The task is to find, among 11 crystals of space group Pm, one with a minimum direct gap of 2.56 eV, within 0.09 eV. Candidates are calculated one after another with PBE in VASP.

The following table collects the mean nearest-neighbour distance of the candidates, as obtained in earlier calculations.

```
candidate    mean nearest-neighbour distance (Å)
RbNaH2O2                                    1.51
Al2BAsN4                                    1.77
Mg3Cd5Te8                                   2.84
Mg3CdHg2Te6                                 2.83
GaAlN2                                      1.92
ZrGe3O8                                     1.82
Cd3HgSe2S2                                  2.61
Si2PbN4                                     1.83
Ga3InP4                                     2.40
Al3In2As3N8                                 1.95
ScAlIn2N4                                   2.02
```

For crystals of space group Pm, earlier results suggest that the minimum direct gap is mostly smaller where the mean nearest-neighbour distance is larger. We use this as a guide.

Starting with Al2BAsN4, we obtain 2.36 eV. The result is too low. Going to a smaller mean nearest-neighbour distance leads us to RbNaH2O2 (mean nearest-neighbour distance 1.51 Å), with a result of 2.51 eV. That is within the tolerance, so the search ends with this crystal.